## Pressure needed for a chosen minimum optical phonon frequency in Ti2MnOs (Heusler)

We look for the pressure at which Ti2MnOs (Heusler) has a minimum optical phonon frequency of 204.50 cm⁻¹, within 0.50 cm⁻¹. The runs use PBE in the unnamed code. The search is limited to 0, 1.5, 3, 4.5 and 6 GPa. Runs at other settings are not possible.

The first run, at 0 GPa, gives 199.88 cm⁻¹. After a first run at the end of the range that came out too low, only one direction is left. 3 GPa gives 204.59 cm⁻¹.

That is close enough to 204.50 cm⁻¹. The search stops after two runs. Exactly 204.50 cm⁻¹ would need about 2.94 GPa, by interpolation between runs.